We look for the biaxial strain in the (100) plane that brings the in-plane stress of Hf2SiSnO8 (I-4m2) to −7.64 GPa within 1.00 GPa, using SevenNet-l3i5 in SevenNet 0.13.0. The set of possible settings consists of -2, -1, +1 and +2 % and nothing in between.

A first run at −1 % returns −4.54 GPa. The current result is too high. We use the fact that more stretching needs more tensile stress and choose −2 % as the next setting. This run gives −9.47 GPa. The search ends without a match. Settings −2 % and −1 % lie next to each other and enclose the target −7.64 GPa, yet both miss the tolerance. We report −2 % as the closest, at −9.47 GPa, and estimate by linear interpolation that the target corresponds to about −1.6 %.